Screening crystals of three elements by effective hole mass

The question is which of 15 crystals of three elements has an effective hole mass of 2.52 mₑ, within 0.09 mₑ. The effective hole mass is calculated with r2SCAN in VASP, one candidate at a time. Before these calculations, the structures were relaxed with LDA, a different method.

For each candidate, the minimum direct gap is known from previous calculations:

| candidate | structure | minimum direct gap (eV) |
|---|---|---|
| ScTaO4 | I-4m2 | 3.5 |
| Li2SO | P6_3mc | 0.3 |
| WSb2O6 | Aea2 | 1.4 |
| MgSiO3 | C2/m | 5.9 |
| ScTaO4 | P-4m2 | 3.5 |
| BiSeBr | Pnma | 2.0 |
| Li7TaO6 | R3 | 5.3 |
| ScNbO4 | P-4m2 | 2.7 |
| Si3GeO8 | C2/m | 5.0 |
| GaIn2Sb3 | Imm2 | 0.3 |
| ZrGeO4 | Pmmn | 1.9 |
| SiSe2O6 | P2_1/c | 4.8 |
| SrSnS2 | P2_1/c | 1.5 |
| Mg3ZnSe4 | P4/mmm | 1.4 |
| LuTaO4 | I-4m2 | 3.6 |

Earlier results for crystals of three elements show that those with a larger minimum direct gap mostly have a larger effective hole mass. I used this to choose the candidates.

First candidate: Li2SO, giving 1.13 mₑ.

That is too low, so the next candidate has a larger minimum direct gap: ScTaO4 (I-4m2), at 3.5 eV. It gives 1.73 mₑ.

Since the value is too low, the next choice is Li7TaO6, whose minimum direct gap is larger at 5.3 eV. The result is 1.17 mₑ.

Against the rule of thumb, Li7TaO6 moved the value away from the target. The minimum direct gap evidently does not decide alone. I continued from there. Since the value is too low, the next choice is MgSiO3, whose minimum direct gap is larger at 5.9 eV. The result is 2.45 mₑ.

This is the crystal in question. The search is finished after four runs.